Target: a band gap of 0.765 eV, within 0.100 eV, among 10 crystals of space group Cm that contain sulfur. Each candidate is calculated in turn using r2SCAN in GPAW. Known values of mean atomic mass for all candidates are as follows.

```
candidate      mean atomic mass (u)
Cd5PbS6                        80.1
ZnCd5S6                        68.3
Hg2SeS                        128.1
Hg6Se5S                       135.9
Mg6Se5S                        47.7
Hf2Sn2SeS7                     74.8
Mg2ZnCd2Se2S3                  59.3
Mg3ZnSe3S                      50.9
Hf5SN5O                        84.2
Cd5PbSe4S2                     95.8
```

Earlier results suggest that, within crystals of space group Cm that contain sulfur, the band gap is mostly smaller where the mean atomic mass is higher. This informs the next choice. First comes Hg6Se5S. Its band gap is 0.000 eV. The last result is too low, so a crystal with a lower mean atomic mass comes next: Hg2SeS, at 128.1 u. It gives 0.000 eV. The result falls short, so a lower mean atomic mass is tried: Cd5PbSe4S2, at 95.8 u, gives 1.095 eV. Search closed without a match. On the results so far and the rule guiding the search, the wanted crystal should have a mean atomic mass between 95.8 u and 128.1 u, but none of the untried candidates falls within that range. The nearest result was that of Cd5PbSe4S2, at 1.095 eV.